## Determination of the strain along [0001] under uniaxial stress that sets the density of ZnHgTeSe (R3m)

This search looks for the strain along [0001] under uniaxial stress that gives ZnHgTeSe (R3m) a density of 6.588 g/cm³, allowing 0.005 g/cm³. All runs are done in VASP with PBE. The settings at which a run can be performed are -3, -2, -1 and 0 %, and no intermediate values are available.

The search starts at 0 %, which gives 6.530 g/cm³.
The current value is too low. Since stretching a crystal usually lowers its density, the next run moves to -2 %, which gives 6.591 g/cm³.
That lies within the tolerance, so no further run is needed. Total: two runs.
Interpolation between the runs places an exact value of 6.588 g/cm³ at about -1.90 %.